### A search among crystals that contain antimony for a given density

The question is which of the 9 crystals that contain antimony reaches a density of 7.1 g/cm³ within 0.1 g/cm³. Each candidate gets its own calculation with r2SCAN in VASP. The candidates and their known mean atomic mass are as follows:

```
candidate  structure  mean atomic mass (u)
Ga4Sb3P         P3m1                  84.4
InSb           I-4m2                 118.3
GaSb3          Fm-3m                 108.8
Mg3BiSb         P3m1                  80.7
Ga3Sb         I4/mmm                  82.7
SnSb2           R-3m                 120.7
Ga4SbP3         P3m1                  61.7
YbBiSb2O4     P4/mmm                  86.2
Ga3Sb2P         P3m1                  80.6
```

In crystals that contain antimony, mean atomic mass and density mostly rise together, according to earlier results. So a higher mean atomic mass points to a higher density. This guides the choice. The first calculation, for Mg3BiSb, gives 5.0 g/cm³. The result lies below the target. Next is InSb, with a higher mean atomic mass of 118.3 u. It gives 7.1 g/cm³. This is the crystal sought. The search took two runs.